This search runs through 14 crystals of space group Amm2 one at a time, calculating the Young's modulus with MACE-MPA-0 in MACE, until one gives 128 GPa within 6 GPa. Each candidate has a volume per atom from earlier calculations. These are listed below.

<table>
<tr><th>candidate</th><th>volume per atom (Å³)</th></tr>
<tr><td>MnFeNi3Pd3</td><td>13.28</td></tr>
<tr><td>Zr4MnAl7</td><td>17.43</td></tr>
<tr><td>Cu6SbAsSe8</td><td>22.93</td></tr>
<tr><td>ScTaGe2O6</td><td>13.88</td></tr>
<tr><td>Hf4Ti4CN7</td><td>10.82</td></tr>
<tr><td>Cd2SeSO8</td><td>14.60</td></tr>
<tr><td>CaTi2SnO6</td><td>13.47</td></tr>
<tr><td>MgHgO2</td><td>13.41</td></tr>
<tr><td>Ba2TiRuO6</td><td>13.41</td></tr>
<tr><td>Ni2PdPtRu2Si3</td><td>12.91</td></tr>
<tr><td>Li2NbVO6</td><td>13.98</td></tr>
<tr><td>La2Al4Ag3Au3</td><td>20.25</td></tr>
<tr><td>ZnCdGe4O10</td><td>11.81</td></tr>
<tr><td>Sr2ScTaO6</td><td>13.77</td></tr>
</table>

The choice of the next candidate follows a trend from earlier results for crystals of space group Amm2: where the volume per atom is larger, the Young's modulus is mostly lower. The calculation for Hf4Ti4CN7 comes first and yields 379 GPa. This is too high, so the next candidate has a larger volume per atom: La2Al4Ag3Au3, with 20.25 Å³. It gives 107 GPa. Too low. A crystal with a smaller volume per atom is chosen, Zr4MnAl7 (17.43 Å³), and gives 176 GPa. After three runs, the search stops without a result. The target was 128 GPa. The results and the search rule place the volume per atom of the wanted crystal between 17.43 Å³ and 20.25 Å³, and none of the remaining candidates has a volume per atom in this interval. The nearest value came from La2Al4Ag3Au3, at 107 GPa.